## Finding the biaxial strain in the (11-20) plane that gives ZrCo6Ge6 (P6/mmm) the strain normal to the plane we want

So, for ZrCo6Ge6 (P6/mmm): which biaxial strain in the (11-20) plane brings its strain normal to the plane to 0.54 %, to within 0.10 %? We'll work it out with WC, using SIESTA 5.4.2. The runs are limited to -1.6, -0.8, +0.8 and +1.6 %, with nothing in between.

We start at +1.6 % and get -1.01 %. We know that a crystal that is stretched in a plane usually gets thinner across it. With the current value too low, the sensible next step is -0.8 %, and that gives 0.55 %. This result meets the target within the tolerance, and with two runs made, we're finished. Between the runs, exactly 0.54 % would fall at approximately -0.785 %, by interpolation.